This entry looks for an ionisation energy of 4.47 eV, to within 0.06 eV, among 10 films with (11-20) faces, calculating one candidate at a time with PBE in SIESTA. Before these calculations, all crystal structures had been relaxed with PBEsol.

From earlier runs, the band gap of each candidate is as follows.

```
candidate          crystal structure    film  band gap (eV)
Zn5TeSe2S2(11-20)                R3m   7.9 Å          2.351
Zn2TeS(11-20)                    R3m   6.1 Å          1.918
Mg2Zn2CdS5(11-20)                R3m   3.9 Å          2.815
GeSn2C(11-20)                    R3m   3.9 Å          0.528
LaAlH6(11-20)                   R-3m   6.4 Å          2.491
GaAlSb2(11-20)                   R3m  10.9 Å          0.533
ScZnAlO4(11-20)                  R3m   6.4 Å          3.296
Mn3Cd2Te5(11-20)                 R3m   9.0 Å          0.151
CuScO2(11-20)               P6_3/mmc   8.0 Å          2.214
Cd3HgTe3Se(11-20)                R3m  11.3 Å          1.230
```

For films with (11-20) faces, past results show a larger band gap usually together with a higher ionisation energy. Candidates are picked accordingly. Mg2Zn2CdS5(11-20) is calculated first and gives 6.05 eV. Above target, so the next pick is GeSn2C(11-20), whose band gap, 0.528 eV, is smaller. Result: 4.44 eV. Close enough to 4.47 eV. This crystal is the one, found after two runs.